For CoIrSiGe (P2_1), we seek the strain along [100] under uniaxial stress at which the density equals 11.037 g/cm³ within 0.005 g/cm³, using PBE calculations in VASP. For reference, the available settings are -1.5, -0.75, 0, +0.75 and +1.5 %, and no others.

At −0.75 %, the first calculation yields 11.019 g/cm³.

It is known that stretching a crystal usually lowers its density. With the current value too low, the next setting to try is −1.5 %, which yields 11.037 g/cm³. This lies within the tolerance, so the search ends after two runs.